Finding the strain along [001] under uniaxial stress that gives LaB6 (Pm-3m) a chosen density

The task is to find the strain along [001] under uniaxial stress that brings the density of LaB6 (Pm-3m) to 4.69 g/cm³, within 0.01 g/cm³. Each run is a PET-OMat-S calculation in UPET. Runs are available only at -1.5, -0.75, 0, +0.75 and +1.5 %.

We begin at -1.5 %. The result is 4.78 g/cm³. So far the value is too high. We know that stretching a crystal usually lowers its density. The search therefore moves to 0 %. The result is 4.72 g/cm³. A linear estimate from the last two runs points to about +0.75 %. The closest setting we can use is +0.75 %. The result there is 4.69 g/cm³. That result is close enough to the target of 4.69 g/cm³. The search stops here.